Task: find the biaxial strain in the (0001) plane at which Si3N4 (P6_3/m) has a band gap of 4.525 eV ± 0.006 eV, using TPSS in VASP. Before the property calculations, each structure was relaxed with PBEsol. The available settings are -1, -0.5, 0, +0.5 and +1 %, and no others.

A first calculation at -1 % yields 4.255 eV. With the starting setting at one end of the range giving too low a value, all remaining candidates lie on one side. Running 0 % gives 4.439 eV. The linear estimate from the last two runs is about +0.47 %, so the next run is at +0.5 %, the closest available setting: 4.525 eV. That meets the target 4.525 eV within the tolerance. Search complete after three runs.